This section searches 13 crystals that contain tantalum for a density of states near the Fermi level of 0.73 states/eV per atom, with a tolerance of 0.04 states/eV per atom. We compute the density of states near the Fermi level of one candidate after another with PBE in SIESTA. Before these calculations, we relax the crystal structures with PBEsol.

We know the mean atomic mass of all candidates in advance, as the table below shows.

```
candidate          mean atomic mass (u)
TaNb4N5 (P-6m2)                    62.3
TaGe2Pb2C (P3m1)                  125.4
TaNbMoP3 (R3)                      77.1
TiTaGe2 (Pmm2)                     93.5
TaMnB4 (R3m)                       46.5
TaCrO4 (Cmmm)                      49.5
Ta3VC2N2 (P3m1)                    80.7
ZrTa2SiC2 (P-3m1)                  84.2
TiTaCu2 (P4/mmm)                   89.0
Ta2NbRu3 (P4/mmm)                 126.3
Ta2W2MoN5 (C2)                     89.6
HfTa3Si4 (Pmm2)                   104.2
HfTa (Cm)                         179.7
```

Within crystals that contain tantalum, a crystal with a higher mean atomic mass mostly also has a higher density of states near the Fermi level, according to earlier results. The choice of the next candidate rests on this. The first candidate is TaNb4N5, and its density of states near the Fermi level comes out as 0.10 states/eV per atom. Since the result falls short of the target, the next candidate has a higher mean atomic mass. We take Ta2NbRu3 (126.3 u) and find 0.74 states/eV per atom. This crystal matches the target 0.73 states/eV per atom and ends the search after two runs.